The task is to bring the volume per atom of Ba3AsN (Pm-3m) to 30.81 Å³, within 0.01 Å³, by changing the strain along [111] under uniaxial stress. Each run is a PBEsol calculation in SIESTA 5.4.2. We can only run the calculation at -0.5, 0, +0.5 and +1 %. No other settings are available.

The first run, at 0 %, gives 30.67 Å³. So far the result is too low. Because stretching a crystal usually gives it more volume, the next setting is +0.5 %. It gives 30.74 Å³. We draw a straight line through the last two results. It meets the target near +1.00 %. We run at +1 %, the closest setting, and get 30.81 Å³. The result lies within the tolerance of the target value. We stop.